# Looking for a target shear modulus among crystals of three elements

This search goes through 14 crystals of three elements to find one with a shear modulus of 55.8 GPa, within 3.0 GPa. The shear modulus is calculated for one candidate at a time, using LDA in SIESTA.

The table below lists the mean nearest-neighbour distance for each candidate, as found in earlier calculations.

| candidate | structure | mean nearest-neighbour distance (Å) |
|---|---|---|
| Pb4Te3Se | Pm-3m | 3.1662 |
| ZrCoP | half-Heusler | 2.4291 |
| LiGa2Ru | Heusler | 2.5745 |
| CdSn5O6 | Cm | 2.1907 |
| In2BiAs | P-4m2 | 2.7195 |
| Sn3Te2Se | P-3m1 | 3.0655 |
| B2PN | R3m | 1.6757 |
| CsNa2Bi | Heusler | 3.4538 |
| Li2CdGe | Heusler | 2.7025 |
| MgBeO2 | P3m1 | 1.7075 |
| LiInO2 | P4/nmm | 1.9655 |
| LiGa2Au | Heusler | 2.7073 |
| TaNb3S8 | R3m | 2.4437 |
| CoPtGe2 | P2_1 | 2.3893 |

Earlier results for crystals of three elements show that those with a larger mean nearest-neighbour distance mostly have a lower shear modulus. We use that to pick the next candidate.

The first candidate is LiGa2Ru, and its shear modulus comes out as 47.7 GPa. The result is below the target, so we move to a smaller mean nearest-neighbour distance and try TaNb3S8, at 2.4437 Å. It gives 33.6 GPa. For TaNb3S8, the value went the wrong way despite the rule of thumb. Clearly the mean nearest-neighbour distance does not tell the whole story, but we keep going. Since that falls short, we go for a smaller mean nearest-neighbour distance. CdSn5O6, with a mean nearest-neighbour distance of 2.1907 Å, gives 23.3 GPa. The result for CdSn5O6 moved away from the target, against the rule of thumb, so the mean nearest-neighbour distance is not all that counts here. We carry on with the search. To bring the value up, we choose a crystal with a smaller mean nearest-neighbour distance, namely LiInO2 (1.9655 Å). The result is 44.6 GPa. From the last two results, a straight line suggests a mean nearest-neighbour distance of about 1.8471 Å. Among the remaining crystals, MgBeO2 with 1.7075 Å is closest. It gives 54.7 GPa. This crystal meets the target of 55.8 GPa within the tolerance, and the search ends.